The task is to find the share of In replaced by Al at which In8Te2Se3S3 (P3m1) has a density of 4.404 g/cm³, to within 0.100 g/cm³. The calculations use PBE+D3(BJ) in VASP. The choice of settings is limited to 0, 12.5, 50, 75 and 100 %.

The search begins at 75 %, with a result of 3.932 g/cm³. This is too low, and one run does not show which way to go. A second run at 100 % gives 3.389 g/cm³. From the last two runs, a linear estimate gives roughly 53 %. The nearest setting is 50 %, with a result of 4.471 g/cm³. The result lies within the tolerance, and the target of 4.404 g/cm³ is met after three runs.

For reference, the runs described so far appear below in the order they were made.

```json
[
  {"share replaced (%)": 75, "density (g/cm³)": 3.932},
  {"share replaced (%)": 100, "density (g/cm³)": 3.389},
  {"share replaced (%)": 50, "density (g/cm³)": 4.471}
]
```